We search 10 crystals that contain lithium for a band gap of 2.5 eV, within 0.1 eV. Each candidate is calculated in turn with B3LYP in Quantum ESPRESSO. All structures were first relaxed with PBEsol. The calculations here used those structures. The known mean atomic mass of the candidates is as follows.

```
candidate             mean atomic mass (u)
Li4HN (I4_1/a)                           7
LiMgP (half-Heusler)                    21
LiH (rock salt)                          4
LiZnP (half-Heusler)                    34
Na3LiH4 (Pm-3m)                         10
NaLiH2 (P4/mmm)                          8
Li8PH2N (I-4)                            9
LiNbO3 (P4mm)                           30
LiCdP (half-Heusler)                    50
NaLi3H4 (Pm-3m)                          6
```

For crystals that contain lithium, a higher mean atomic mass mostly goes with a smaller band gap. The search uses this trend to pick candidates.

We start with NaLiH2. The calculated band gap is 5.5 eV. The value exceeds the target. A higher mean atomic mass is called for. LiZnP has 34 u and gives 2.5 eV. This is the crystal that was sought.